The goal is a mean nearest-neighbour distance of 2.1969 Å for KZnF3 (cubic perovskite), with a tolerance of 0.0005 Å, and the setting we vary is the biaxial strain in the (001) plane. Each run is a PBEsol calculation in GPAW. The set of possible runs is limited to -0.5, 0, +0.5 and +1 %.

The first run, at 0 %, gives 2.1938 Å. The current value is too low. It is known that stretching a crystal usually moves its atoms apart. Following that, the next setting is +0.5 %, with a result of 2.1953 Å.

If we draw a straight line through the last two runs, it reaches the target at about +1.03 %. The nearest setting we can use is +1 %, and that gives 2.1969 Å. So the result falls within the tolerance, and the search is finished after three runs.